Looking through crystals that contain scandium for the right effective hole mass

The task is to find which of 11 crystals that contain scandium has an effective hole mass of 0.59 mₑ, within 0.04 mₑ. We shall calculate the effective hole mass with PBE in FLEUR MaX-R8.1, taking one candidate after another. Note for beginners: the structures were not relaxed with the same method. That step was done beforehand with PBEsol.

Here is the band gap of each candidate, as found in earlier calculations.

| candidate | structure | band gap (eV) |
|---|---|---|
| ScAlGaN3 | I4mm | 0.8 |
| Sc5GaN6 | C2/m | 0.3 |
| ScAgS2 | R3m | 1.1 |
| Sc2AlInN4 | I4/mmm | 0.8 |
| Sc2AlGaN4 | P3m1 | 2.8 |
| ScHF2 | P4/mmm | 3.1 |
| ScAl2BiO6 | P-3m1 | 2.0 |
| ScGaSb2 | P3m1 | 0.5 |
| CaYScTe2Se2 | P2/m | 0.5 |
| ScAlO3 | R3m | 4.1 |
| LaScAl2O6 | R32 | 3.8 |

In earlier results for crystals that contain scandium, the band gap and the effective hole mass mostly rise together, with a larger band gap going with a larger effective hole mass. This tells us which candidate to pick.

The first candidate is CaYScTe2Se2. Its effective hole mass comes out as 0.27 mₑ.

Since the value is too low, we look for a larger band gap. ScAgS2 has 1.1 eV, and its result is 0.44 mₑ.

A linear estimate from the last two results suggests a band gap of about 1.6 eV. Among those left, ScAl2BiO6 is nearest at 2.0 eV. Its result is 1.29 mₑ.

Let us take stock after three runs. The results and the rule we followed both point to band gap between 1.1 eV and 2.0 eV for the crystal we are looking for. Unfortunately, no untried candidate lies in that window, and so we stop. For the record, ScAgS2 came closest, with 0.44 mₑ.